The question here is at which biaxial strain in the (11-20) plane the Fermi velocity of Ti2SiGe (P-6m2) reaches 3.16 ×10⁵ m/s, within 0.02 ×10⁵ m/s. We answer it with LDA calculations in GPAW 26.7.0. The crystal structures were relaxed beforehand with PBEsol, and these calculations start from those structures. Keep in mind that runs are possible only at -2, -1, 0, +1 and +2 %, and at no other setting.

The first run is at 0 %, and it gives 2.96 ×10⁵ m/s. Too low so far, and one run doesn't tell us the direction. We try +2 % next and get 2.69 ×10⁵ m/s. Since the last step went the wrong way, we try -2 % on the opposite side and get 3.16 ×10⁵ m/s. This is close enough to 3.16 ×10⁵ m/s, and we can stop after three runs.

Here are all the runs described above, in the order they were made.

```
strain (%)  mean Fermi velocity (×10⁵ m/s)
0                                     2.96
2                                     2.69
-2                                    3.16
```